# Screening crystals that contain magnesium by Debye temperature

The runs below search 10 crystals that contain magnesium for one with a Debye temperature of 186.7 K, within 10.0 K. Candidates are taken in turn, and each is calculated with PBEsol in VASP 6.6.1.

For each candidate, the volume per atom is already available from earlier calculations and is collected in the table that follows.

| candidate | volume per atom (Å³) |
|---|---|
| LaMg (CsCl type) | 29.841 |
| BaSrMg4Sb4 (C2/m) | 30.712 |
| Mg2ZnCdSe4 (C2/m) | 20.378 |
| Mg2Zn2SeS3 (P3m1) | 21.667 |
| Mg3Hg2Se5 (I-4m2) | 27.268 |
| Mg3Cd3Se5S (P3m1) | 26.590 |
| MgZnGeO4 (Imma) | 10.225 |
| Mg4AsBrCl4 (Amm2) | 25.356 |
| MgSiSe3 (R-3) | 21.003 |
| MgTiZnSnO6 (R3) | 10.865 |

Earlier results for crystals that contain magnesium show that those with a larger volume per atom mostly have a lower Debye temperature, and this guided the choice of candidates. A first calculation, for MgTiZnSnO6, returns 509.0 K. Being above the target, this calls for a larger volume per atom. The next candidate is therefore Mg3Hg2Se5, whose volume per atom of 27.268 Å³ leads to 185.2 K. With this the search ended, since this crystal meets the target of 186.7 K, after two runs in total.